Search over biaxial strain in the (001) plane for a chosen density of TiGe2 (Fddd)

At which biaxial strain in the (001) plane does the density of TiGe2 (Fddd) come to 7.03 g/cm³, within 0.02 g/cm³? This was answered with PBEsol calculations in GPAW. Runs were possible only at -2.25, -1.5, -0.75 and 0 %.

The search started at 0 %, which gave 6.89 g/cm³. It is known that stretching a crystal usually lowers its density. Because the current value was too low, -1.5 % was chosen next. It gave 7.06 g/cm³.

The runs at -1.5 % and 0 % fell on either side of the target. A run at -0.75 %, between the two, gave 6.98 g/cm³. No available setting satisfied the tolerance. The two neighbouring runs, -1.5 % and -0.75 %, enclosed 7.03 g/cm³ between them. The nearer result belonged to -1.5 % (7.06 g/cm³), and linear interpolation indicated about -1.22 %.